Calculations with PBEsol in VASP were run for Ta3Nb3CN5 (Cm) to find the biaxial strain in the (001) plane giving a volume per atom of 10.39 Å³, within 0.02 Å³. The available settings were -1.6, -0.8, 0, +0.8 and +1.6 %, and no runs were made at other values.

Starting at 0 %, the calculation returned 10.51 Å³. The value at that point was too high. Since stretching a crystal usually gives it more volume, the next run used −0.8 %, which gave 10.40 Å³. That result was close enough to 10.39 Å³, so the search stopped after two runs.